This section looks for one among 16 crystals of space group C222 with a mean nearest-neighbour distance of 1.7416 Å, within 0.0300 Å. Candidates are calculated one at a time with MACE-MPA-0 in MACE.

For each candidate, the known mean atomic mass is listed below.

```
candidate    mean atomic mass (u)
Al2B4PN5                    16.52
AlGa5As6                    68.76
TiAl8Pt3                    70.75
Al8NiCuIr2                  60.21
TiTa2Si6                    64.25
GePb2O6                     64.78
Zr2HfGeS8                   57.50
Ti2MoSi4Ge2                 49.92
CuAgSn8                    112.11
HfSi2GeO8                   36.27
Ti3SnO8                     32.53
Al8Cu2AgPt                  53.82
Cr8CN3                      39.17
HfSi3O8                     32.56
Ge3Sn9O16                   55.08
Ga3AsP2                     57.67
```

Among crystals of space group C222, the mean atomic mass and the mean nearest-neighbour distance mostly rise together. So a higher mean atomic mass points to a larger mean nearest-neighbour distance. This guides the next choice.

The search starts with HfSi2GeO8. It gives 1.8309 Å.

The value is too high. So the search moves to a lower mean atomic mass. The next candidate is Ti3SnO8 (32.53 u), which gives 1.9614 Å.

The result for Ti3SnO8 moved away from the target. This goes against the rule of thumb. So the mean atomic mass is not all that counts. The search goes on. Since the value lies above the target, we choose Al2B4PN5 for its lower mean atomic mass, 16.52 u. Its result is 1.7214 Å.

The value is close enough to 1.7416 Å. This crystal is therefore the answer.